## Target maximum zone-centre phonon frequency without LO shift among crystals of space group Pmm2

One candidate at a time, PET-OMAD-S calculations in UPET 0.3.1 give the maximum zone-centre phonon frequency without LO shift of 13 crystals of space group Pmm2, until one reaches 239.1 cm⁻¹ within 20.0 cm⁻¹. Each candidate's volume per atom, as obtained in earlier calculations, is given in the table.

```
candidate     volume per atom (Å³)
HfTiSiGe                      16.4
CuAg2Sn                       16.8
Ta3VSi4                       14.9
KInTeS                        35.9
TaSi3SnC3                     14.4
BaCaAu2Si2                    24.0
Al2Ga2PN3                     12.8
Pt3Ru5                        13.9
BaCaAsI                       46.4
Ta3VW2N6                      10.1
Al2In2SbAs2N                  22.5
TiWSiGe                       14.8
ScAgTeS                       22.2
```

The choice is guided by earlier results for crystals of space group Pmm2: where the volume per atom is larger, the maximum zone-centre phonon frequency without LO shift is mostly lower.

The search begins with TaSi3SnC3, at 1092.3 cm⁻¹. Since the value exceeds the target, BaCaAsI follows, with a larger volume per atom (46.4 Å³) and a result of 233.3 cm⁻¹. The result meets the target of 239.1 cm⁻¹ within tolerance, and the search ends with this crystal after two runs.